In this exercise we ask at which biaxial strain in the (001) plane the band gap of SiGeSn2O8 (Pm) reaches 1.76 eV, within 0.01 eV. We answer the question with r2SCAN+rVV10 calculations in VASP. All calculations start from structures that were relaxed with PBE in a previous step. The set of possible settings is fixed: runs can be made at 0, +0.5, +1 and +1.5 %, but not at any other value.

At 0 %, where we start, the calculation gives 1.80 eV.

Since the first run already sat at an end of the range and came out too high, the search can only move the other way. +0.5 % gives 1.74 eV.

At this point the search stops without success: the settings 0 % and +0.5 % are adjacent, their results bracket the target of 1.76 eV, and both lie outside the tolerance. The nearest result belongs to +0.5 % and is 1.74 eV. A straight line through the two points crosses the target near +0.33 %.